## Search for a volume per atom target among crystals of space group C2/m

Problem: which of 10 crystals of space group C2/m has a volume per atom of 11.247 Å³ within 0.200 Å³? The volume per atom is calculated one candidate at a time with WC in SIESTA. Values of mean atomic mass, already known for all candidates, are as follows.

| candidate | mean atomic mass (u) |
|---|---|
| AlIn2N3 | 49.8 |
| TiMo | 71.9 |
| MnCuO2 | 37.6 |
| Mg2TiGeO6 | 26.5 |
| Mg3ZnF8 | 24.2 |
| CaZnAg | 71.1 |
| Al3Ag | 47.2 |
| KNaGa2O4 | 33.2 |
| ZrHfCN | 73.9 |
| Ga2InCu3O6 | 45.1 |

Among crystals of space group C2/m, a higher mean atomic mass has in earlier results mostly gone with a larger volume per atom. The choice of candidates follows this rule.

Run 1: AlIn2N3, 11.542 Å³. The value is above the target, which calls for a lower mean atomic mass. Al3Ag, at 47.2 u, gives 16.441 Å³. Deviation: the result for Al3Ag lies further from the target, although its mean atomic mass suggested otherwise. The mean atomic mass is not decisive by itself. The search is continued. Since the value lies above the target, Mg3ZnF8 is chosen for its lower mean atomic mass of 24.2 u. It yields 11.358 Å³. This crystal is the one sought, and the search ends after three runs.